The question to be answered is at which shear strain between [110] and [001] the Fermi velocity of NiSi2 (fluorite) reaches 6.294 ×10⁵ m/s, within 0.020 ×10⁵ m/s. It is answered by calculations with PBEsol in the unnamed plane-wave code. Only a limited set of settings is available for the calculations, namely 0, +2.25, +4.5 and +6.75 %.

A starting value of 6.564 ×10⁵ m/s is obtained at 0 %. The first run was made at the extreme setting, and the value obtained is too high. Only settings on one side remain, so +2.25 % is taken next. It gives 6.435 ×10⁵ m/s. A straight line through the last two runs reaches the target at about +4.7 %. The nearest available setting is +4.5 %, which gives 6.287 ×10⁵ m/s. The required value, 6.294 ×10⁵ m/s, is reproduced within the tolerance, and the search is concluded.